The question addressed here is which biaxial strain in its plane yields a maximum zone-centre phonon frequency without LO shift of 264.41 cm⁻¹ for BiSbS3 (single layer), within 0.90 cm⁻¹. It is answered by PBEsol calculations in VASP. Only the settings 0, +0.8, +1.6 and +2.4 % could be sampled in the runs.

At 0 %, a value of 276.31 cm⁻¹ is obtained.

Since the value at the extreme setting used first was too high, the search was continued on the only remaining side, with +1.6 %. A value of 264.37 cm⁻¹ was obtained. The result therefore agrees with the target of 264.41 cm⁻¹ within the tolerance, so no further runs were made. In total, two runs were required.